A sequence of runs with HSE06@PBE in GPAW 26.7.0 is carried out to identify the biaxial strain in its plane at which the minimum direct gap of Ge2SeS (single layer) equals 1.98 eV within 0.01 eV. The crystal structures had previously been relaxed with PBE. The settings considered here are restricted to -1, 0, +1 and +2 %.

At 0 %, a value of 2.07 eV is obtained.

Since the value is too high and the direction of change is not yet known, a second calculation is carried out at +2 %, yielding 2.24 eV.

From a straight line through the two most recent results, the target is expected at about -1.1 %. The run is made at -1 %, the nearest available setting, and gives 1.98 eV.

With this value, the target of 1.98 eV is met within the tolerance, so the search was ended after three runs.